Tuning the volume per atom of Sr2MgWO6 (I4/m) by pressure

The aim is to find the pressure that gives Sr2MgWO6 (I4/m) a volume per atom of 11.915 Å³, to within 0.070 Å³. Runs with PBE in VASP settle the question. Runs are available only at the following settings: 0, 5, 10 and 20 GPa.

A first run at 5 GPa yields 12.303 Å³.

So far the result is too high. It is known that pressure lowers the volume per atom, which points the search toward 20 GPa. That run gives 11.339 Å³.

A linear estimate based on the last two runs suggests 11.0 GPa. Since 10 GPa is the nearest setting available, that is where the next run goes. It gives 11.933 Å³.

The result lies within the tolerance, and the search is finished.